The question addressed by these PBEsol calculations in VASP 6.6.1 is at which strain along [0001] under uniaxial stress the volume per atom of ZnCoO3 (R-3) equals 9.325 Å³, within a tolerance of 0.004 Å³. Only the settings -1, -0.5, 0, +0.5 and +1 % were available for the runs.

The search begins at +1 %, with a result of 9.367 Å³. At this point the result is too high. It is known that stretching a crystal usually gives it more volume. This points the search toward 0 %, where the value is 9.323 Å³. This is within the tolerance of the target, so the search ends here.